Calculations with r2SCAN in VASP, done for one candidate at a time, are used to find which of 13 crystals that contain molybdenum has a formation energy of -0.7594 eV/atom, within 0.1000 eV/atom.

From earlier calculations, the mean nearest-neighbour distance of every candidate is already known, as listed below.

| candidate | mean nearest-neighbour distance (Å) |
|---|---|
| TaMoSiC (R3m) | 2.275 |
| Ta3MoO6 (R3) | 2.093 |
| Cr3Mo3Sn2 (R32) | 2.529 |
| Ta3Mo5 (Pmmm) | 2.753 |
| HfTiMoN3 (Pm) | 2.109 |
| Ti2MoSiC2 (P-6m2) | 2.207 |
| W7Mo (C2/m) | 2.731 |
| Li2MoGeO6 (R-3) | 1.904 |
| NbMoN (P4/nmm) | 2.172 |
| Mo2Si (P-31m) | 2.410 |
| ZrHfTi2Mo2N6 (Pm) | 2.113 |
| RuMoCN (P3m1) | 2.102 |
| LiMoC2 (R-3m) | 2.151 |

Since earlier results for crystals that contain molybdenum show a higher formation energy mostly where the mean nearest-neighbour distance is larger, the candidates are chosen with this in mind.

The search begins with Mo2Si, which gives 0.2826 eV/atom.

Since the result is too high, the next candidate has a smaller mean nearest-neighbour distance. ZrHfTi2Mo2N6, with 2.113 Å, gives -1.4444 eV/atom.

Linear estimate from the last two results: a mean nearest-neighbour distance of about 2.231 Å. Nearest among those left is Ti2MoSiC2 with 2.207 Å. Its result is -0.7320 eV/atom.

This is the crystal that was looked for, and the search ends here.